**HfNbN2 (P-6m2): setting the mean nearest-neighbour distance by changing the pressure**

For HfNbN2 (P-6m2), the pressure is changed until the mean nearest-neighbour distance is 2.186 Å, within 0.002 Å. All runs are done with PBEsol in VASP 6.6.1. Only the values 0, 5, 10 and 15 GPa can be sampled in the calculations.

We start at 15 GPa. The result is 2.177 Å. The value so far is too low. We know that pressure usually brings the atoms closer together. The next run therefore used 5 GPa. It gave 2.198 Å. A linear estimate from the last two runs puts the target near 10.7 GPa. The closest setting is 10 GPa. It gives 2.187 Å. This result lies close enough to the target of 2.186 Å. The search stops after three runs.